## The Young's modulus of crystals of space group C2 and the choice of a candidate

This search covers 14 crystals of space group C2. The target is a Young's modulus of 27.9 GPa, within 5.0 GPa, calculated with PBE in VASP for one candidate at a time.

For each candidate, previous calculations provide the volume per atom, as shown below.

| candidate | volume per atom (Å³) |
|---|---|
| Si2SnO6 | 14.885 |
| AlGaN2O8 | 11.101 |
| Al6Sb2AsP3 | 24.130 |
| Al6SbAs2P3 | 23.116 |
| HfSnTe2Se2 | 38.396 |
| Na2AlInSi4O12 | 11.240 |
| Cd4P6ICl | 24.058 |
| SiO2 | 17.506 |
| Na2BiSbO4 | 16.073 |
| MgSi2SnO7 | 11.619 |
| Si3CO8 | 12.249 |
| Si2TeS3 | 26.498 |
| ZnHg2Te3 | 31.784 |
| Si2GeSnO8 | 16.237 |

For crystals of space group C2, previous results indicate that the Young's modulus is mostly lower where the volume per atom is larger. Candidates are chosen accordingly. Starting with MgSi2SnO7, the result is 178.0 GPa. The result exceeds the target, so the search turns to a larger volume per atom. With ZnHg2Te3, whose volume per atom is 31.784 Å³, the value is 26.3 GPa. This lies within the tolerance of the target, and the crystal is the one looked for. The search ends after two runs.